To find a crystal among 9 crystals that contain beryllium whose density is 5.90 g/cm³, within 0.10 g/cm³, we run PBE calculations in the unnamed code for one candidate at a time. The following table gives the known mean atomic mass for every candidate.

| candidate | mean atomic mass (u) |
|---|---|
| BeTe (I4/mmm) | 68.3 |
| Zr2BeMo3 (P-6m2) | 79.9 |
| BeCd3S4 (I4/mmm) | 59.3 |
| BeTl (Pmma) | 106.7 |
| Be2AlI (P6/mmm) | 43.0 |
| BeSb (WC type) | 65.4 |
| BeBr3 (Cu3Au type) | 62.2 |
| BeTe (WC type) | 68.3 |
| BeH (Pmmm) | 5.0 |

In earlier results for crystals that contain beryllium, the mean atomic mass and the density mostly rise together, those with a higher mean atomic mass having a higher density. We follow this trend in choosing.

The first candidate is BeTe (WC type), and its density comes out as 5.63 g/cm³.

The result is too low. Following the rule of thumb, we pick Zr2BeMo3, which has a higher mean atomic mass of 79.9 u, and obtain 5.98 g/cm³.

That settles the search: this crystal is the one that was looked for.